## Crystals that contain boron: looking for a chosen band gap

I look for a band gap of 0.89 eV, within 0.04 eV, among 10 crystals that contain boron. The calculations are done with LDA in Elk, one crystal at a time. Before these calculations, the structures had been relaxed with another method, namely PBEsol.

For every candidate the mean atomic mass is known in advance, as the following table shows.

| candidate | structure | mean atomic mass (u) |
|---|---|---|
| Sc3BBi | Pm-3m | 71 |
| BN | wurtzite | 12 |
| LuRh3B | Pm-3m | 99 |
| B2PN | P3m1 | 17 |
| GaBP2 | P3m1 | 36 |
| GdB6 | Pm-3m | 32 |
| B4Sb3As | P-43m | 60 |
| BAs | wurtzite | 43 |
| AlBSbAs | P3m1 | 59 |
| Sc3InB | Pm-3m | 52 |

For crystals that contain boron, I know from earlier results that the band gap mostly falls as the mean atomic mass rises. Where I need a smaller band gap, I pick a candidate whose mean atomic mass is higher.

The first candidate is AlBSbAs. It gives 0.00 eV.

That is too low, so I turn to a crystal with a lower mean atomic mass: BAs, at 43 u. It gives 1.08 eV.

From a linear estimate based on the last two results, the target should lie near a mean atomic mass of 46 u. The closest remaining candidate is Sc3InB (52 u). It gives 0.00 eV.

Let me sum up where the search stands after three runs. Judging by the results and the rule I followed, the mean atomic mass I need lies between 43 u and 52 u. No candidate left untried has a mean atomic mass in that window. The best I found was 1.08 eV, for BAs.